I sought the biaxial strain in the (10-10) plane at which the minimum direct gap of Zn3HgS4 (P3m1) reaches 0.85 eV within 0.01 eV, using PBEsol calculations in VASP. Calculations can be carried out only at the following settings: -2, -1, 0, +1 and +2 %.

My first run used 0 % and gave a value of 0.83 eV. The result is too low, but one point cannot show the direction of change, so I added a run at +2 %. This gave 0.63 eV. The last step moved the wrong way, so I next tried −2 %, on the other side, which gave 0.87 eV. Since the results at −2 % and 0 % bracket the target, I chose −1 %, which lies between them. It gave 0.85 eV. With this value inside the tolerance, I stopped the search after four runs in total.